### Biaxial strain in the (001) plane required for a given band gap of ScInN2 (C2/m)

For ScInN2 (C2/m), the biaxial strain in the (001) plane is varied until the band gap equals 1.403 eV within 0.020 eV. Each run uses r2SCAN in VASP. Runs are possible only at the following settings: 0, +1.5, +3 and +4.5 %.

The search starts at +4.5 %, which gives 1.236 eV. Because the starting setting lies at the edge of the range and its result is too low, the remaining settings all lie on one side. Of these, +1.5 % is run next and yields 1.580 eV.

A straight line through the two latest results gives about +3.0 %. The nearest setting that can be used is +3 %. It gives 1.391 eV. With this result inside the tolerance of the target, the search is complete.